We have 12 crystals that contain selenium. We want one with a band gap of 0.53 eV, give or take 0.08 eV. Each candidate is calculated separately with PBEsol in FLEUR. All structures had been relaxed in advance. That relaxation used HSE06, a different method. Here are the candidates with their mean atomic mass. These values are known in advance.

| candidate | structure | mean atomic mass (u) |
|---|---|---|
| BaAgSeF | P4/nmm | 85.8 |
| Ca2Mg4Se3S3 | P2/m | 42.5 |
| ZnHgPbSe3 | P3m1 | 118.3 |
| YBiSeO2 | Cmcm | 81.8 |
| CaMg2Se3 | P-3m1 | 54.3 |
| GaCuSeS | Cc | 61.1 |
| MgCd2HgSe4 | I-42m | 95.7 |
| Zn2SeS | P-4m2 | 60.4 |
| MgCdSe2 | P-4m2 | 73.7 |
| Ge4Te3Se | Cm | 94.0 |
| LiInSe2 | R-3m | 69.9 |
| InAgSeS | R3m | 83.4 |

The mean atomic mass is a good guide here. For crystals that contain selenium, earlier results show that a higher mean atomic mass mostly means a smaller band gap. We choose candidates with this in mind.

Our first choice is BaAgSeF. For it we obtain 1.14 eV. The value lies above the target. The next candidate should have a higher mean atomic mass. MgCd2HgSe4 has 95.7 u, and it gives 0.56 eV. This crystal fits. The search is over.